## Which of the crystals of space group I4_1/amd reaches the wanted volume per atom

Target: a volume per atom of 28.0 Å³ ± 0.6 Å³, among 11 crystals of space group I4_1/amd. Each volume per atom is calculated individually with PET-OMAD-S in UPET 0.3.1. The candidates and their known mean atomic masses are listed here.

| candidate | mean atomic mass (u) |
|---|---|
| BiPO4 | 51 |
| TiNbN2 | 42 |
| YAsO4 | 38 |
| SiGe2 | 58 |
| VInO4 | 38 |
| ZrSnO4 | 46 |
| Sb | 122 |
| SrSi2 | 48 |
| ScInN2 | 47 |
| Sb2Se | 107 |
| BaSrAg4As4 | 96 |

In earlier results for crystals of space group I4_1/amd, the volume per atom is mostly larger where the mean atomic mass is higher. The search relies on this within these crystals.

Starting with SrSi2, we obtain a volume per atom of 22.0 Å³. The value falls short. SiGe2, with a higher mean atomic mass of 58 u, is tried next and gives 21.7 Å³. For SiGe2, the result moved the wrong way. The mean atomic mass is evidently not the only factor. Since the value is too low, we choose BaSrAg4As4, whose mean atomic mass is higher at 96 u. The result is 22.1 Å³. That is too low, so a crystal with a higher mean atomic mass comes next: Sb, with a mean atomic mass of 122 u. It gives 28.2 Å³. It is the crystal that was looked for, found after four runs.